One of 14 crystals that contain aluminium is to be found whose minimum direct gap is 0.61 eV, to within 0.10 eV. revTPSS calculations in VASP 6.6.1 treat one candidate at a time. Known beforehand is the mean atomic mass of every candidate:

| candidate | structure | mean atomic mass (u) |
|---|---|---|
| LaAl2BiO6 | I-42m | 49.8 |
| LaAlO3 | cubic perovskite | 42.8 |
| ScAl2N3 | P3m1 | 23.5 |
| Y2Sc3AlN6 | Cm | 35.3 |
| Al2SbP | P-4m2 | 51.7 |
| Al3In2As3P2 | Imm2 | 59.7 |
| BaAl2SnO6 | I-42m | 40.6 |
| Al3Ga3WO12 | R3 | 35.0 |
| AlInP2 | R3m | 50.9 |
| AlN | wurtzite | 20.5 |
| LaYAl2O6 | P-3m1 | 37.8 |
| Al2GaN3 | I4/mmm | 27.6 |
| Mg2TaAlO6 | P4/mmm | 35.3 |
| Al2Ga2InSb5 | Cm | 91.7 |

In earlier results for crystals that contain aluminium, mean atomic masses and minimum direct gaps mostly move in opposite directions. A higher mean atomic mass thus suggests a smaller minimum direct gap. The search starts with ScAl2N3, which gives 2.93 eV. Since the value is too high, the next candidate has a higher mean atomic mass: Al2SbP, with 51.7 u. Result: 0.64 eV. This is the crystal sought, and the search stops here after two runs.